**Formation energy of Ga2O3 (R-3c) as a function of share of Ga replaced by Al**

The runs below seek the share of Ga replaced by Al at which Ga2O3 (R-3c) has a formation energy of -2.229 eV/atom, within 0.060 eV/atom. All of them were carried out with PBEsol in Quantum ESPRESSO 7.5. The settings available for runs are 0, 25, 50, 75 and 100 %, and each run uses exactly one of them.

A first calculation at 100 % returns -3.105 eV/atom.
The search began at one end of the settings, where the result turned out too low. Only one direction was left open after that, and the following run, at 50 %, gave -2.514 eV/atom.
A linear estimate from the last two runs places the target near 26 %, so the next run is made at the nearest available setting, 25 %. It yields -2.221 eV/atom.
That result lies close enough to the target of -2.229 eV/atom, and no further runs were needed.